Our target is a Young's modulus of 187.0 GPa, with a tolerance of 2.0 GPa. The candidates are 11 crystals that contain copper. We compute their Young's moduli one by one with MEAM in LAMMPS 22 Jul 2025.

We already know the volume per atom for every candidate from earlier calculations. They are collected in the following table.

| candidate | structure | volume per atom (Å³) |
|---|---|---|
| Cu4Pd | I4/m | 11.95 |
| CoCu | Fd-3m | 11.61 |
| CoCu | P4/nmm | 11.59 |
| Co3Cu | Cu3Au type | 11.38 |
| Co7Cu | C2/m | 11.23 |
| Ni3Cu4 | C2/m | 11.41 |
| NiCu4 | C2/m | 11.61 |
| Co2Cu | CdI2 type | 11.39 |
| Co2Cu | C2/m | 11.48 |
| CoCu | P4/mmm | 11.65 |
| Ni2Cu5 | C2/m | 11.54 |

Among crystals that contain copper, a larger volume per atom mostly goes with a lower Young's modulus. This is known from earlier results. It helps us choose the next candidate. A first calculation for Co7Cu yields a Young's modulus of 210.8 GPa. Too high. Next comes Co2Cu (CdI2 type), with a larger volume per atom of 11.39 Å³. It yields 187.9 GPa. The result agrees with the target 187.0 GPa within the tolerance. The search ends with this crystal after two runs.